### Search over biaxial strain in the (0001) plane for a target density of states near the Fermi level of Si3Ge3Sn2C2 (R3m)

Runs with PBEsol in Quantum ESPRESSO were carried out on Si3Ge3Sn2C2 (R3m) to find the biaxial strain in the (0001) plane that gives a density of states near the Fermi level of 0.122 states/eV per atom, within 0.006 states/eV per atom. Runs are possible at -2.4, -1.2, 0, +1.2 and +2.4 % and at no other settings.

A first run was made at 0 %, giving 0.177 states/eV per atom. This value is too high, and from a single run the direction of the correction cannot be told, so a second run was made at +1.2 %. It gave 0.146 states/eV per atom. According to a straight line through the last two points, the target lies at about +2.1 %. A run at the nearest setting, +2.4 %, yielded 0.125 states/eV per atom. The tolerance is met, so the search is ended here.